Using the biaxial strain in the (001) plane to reach a given mean nearest-neighbour distance for GaAlP2 (P-4m2)

Using UPET 0.3.1 with PET-OMAD-S, we search for the biaxial strain in the (001) plane at which the mean nearest-neighbour distance of GaAlP2 (P-4m2) equals 2.3688 Å within 0.0010 Å. The runs are restricted to -1, 0, +1 and +2 %, and no other settings can be used.

At 0 %, the first calculation gives 2.3610 Å. The value so far is too low. Since stretching a crystal usually moves its atoms apart, the next setting should be +2 %, which gives 2.3777 Å. A linear estimate from the last two runs puts the target at about +0.9 %. The nearest setting we can use is +1 %, giving 2.3693 Å. As this falls within the tolerance, we stop the search, having made three runs in total.